The aim is to find the biaxial strain in the (11-20) plane at which SiGe6Sn (R3m) has a density of 4.78 g/cm³, to within 0.01 g/cm³. Calculations were performed with WC using SIESTA. Calculations are available only at the following settings: -1, 0, +1 and +2 %.

Starting at 0 %, the value obtained is 4.93 g/cm³. As stretching a crystal usually lowers its density, and the value obtained so far was too high, the search continued with +1 %. The result was 4.86 g/cm³. A straight line through the last two runs reaches the target at about +2.1 %. The nearest available setting is +2 %, which gives 4.78 g/cm³. The search therefore ends, having required three runs in total.